The task is to find the pressure that brings the density of Ta2Nb3N5 (C2/m) to 11.287 g/cm³ within 0.030 g/cm³. I use SevenNet-l3i5 in SevenNet 0.13.0 for each run. Runs are only possible at 0, 4, 8, 12 and 16 GPa.

I start at 0 GPa, which gives 10.713 g/cm³. The result is too low. I know that pressure raises the density, so the next setting is 8 GPa. It gives 11.008 g/cm³. A linear estimate from the last two runs puts the target at about 15.6 GPa. I use the nearest setting, 16 GPa, and obtain 11.270 g/cm³. This satisfies the tolerance, so no further run is needed.